The question is at which share of P replaced by N the density of Al3Ga2InP6 (Cm) reaches 4.642 g/cm³, within 0.080 g/cm³. Calculations with SCAN in VASP answer it. Runs are available only at 0, 16.7, 66.7, 83.3 and 100 %.

The first run, at 16.7 %, gives 3.632 g/cm³.
The value is below the target. The direction is not yet known. A second run at 66.7 % gives 4.368 g/cm³.
From a straight line through the last two runs, the target lies at about 85 %. At 83.3 %, the nearest setting, the result is 4.657 g/cm³.
This value lies close enough to the target of 4.642 g/cm³. The search is complete.